This search looks for the biaxial strain in the (001) plane that brings the volume per atom of Ga2Fe3Co3C (P4mm) to 11.23 Å³, to within 0.01 Å³, using PET-OMat-S in UPET. Because runs can only be performed at -1, -0.5, 0, +0.5 and +1 %, the question comes down to choosing among these settings.

Starting at 0 %, the calculation returns 11.14 Å³. So far the result is too low. Physics offers a guide here: stretching a crystal usually gives it more volume. Following that hint, the next run uses +0.5 % and yields 11.18 Å³. Fitting a straight line to the last two points puts the target near +1.13 %. At +1 %, the nearest setting available, the result is 11.23 Å³. This result is close enough to the target of 11.23 Å³, and the search stops.